**Finding the pressure at which ZnS (zinc blende) attains a chosen minimum direct gap**

This section concerns the pressure needed for the minimum direct gap of ZnS (zinc blende) to reach 2.24 eV, within a tolerance of 0.02 eV. I ran PBE calculations in VASP 6.6.1 at successive settings. Calculations can be carried out only at the following settings: 0, 2, 4 and 6 GPa.

My first run used 0 GPa and gave a value of 2.02 eV.

My first run, at an end of the range of settings, fell short of the target. With every remaining setting on one side of it, I continued with 2 GPa and obtained 2.13 eV.

The last two runs, joined by a straight line, point to about 4.0 GPa. At 4 GPa, the closest available setting, I obtained 2.24 eV.

The result agrees with the target within the tolerance, and the search was complete after three runs.